The question was at which strain along [001] under uniaxial stress the volume per atom of FeNi9Pt2 (P4/mmm) reached 11.81 Å³, within 0.01 Å³. We answered it with PET-OMat-S calculations in UPET 0.3.1. The answer had to come from runs at -2, -1, 0, +1 and +2 %. Those were the only settings allowed.

A first run at 0 % came out at 11.75 Å³.

We had a value that was too low. The physics was clear: stretching a crystal usually gives it more volume. So +1 % came next. Its result was 11.78 Å³.

A straight line through the last two runs reached the target at about +2.0 %. The nearest available setting was +2 %. It gave 11.81 Å³.

The target was 11.81 Å³, and this result fell within the tolerance. The search ended.

The table below lists all runs in the order they were made.

| strain (%) | volume per atom (Å³) |
|---|---|
| 0 | 11.75 |
| 1 | 11.78 |
| 2 | 11.81 |